For Hf6CoBi2 (P-62m), the biaxial strain in the (0001) plane giving a density of 13.57 g/cm³ within 0.03 g/cm³ is located with PET-OMAD-S calculations in UPET 0.3.1. The accessible settings are limited to -3, -1.5, 0, +1.5 and +3 %.

Starting at 0 %, the result is 13.74 g/cm³.

+1.5 % is chosen next because the value is too high and stretching a crystal usually lowers its density. It gives 13.59 g/cm³. This meets the target within tolerance, which ends the search.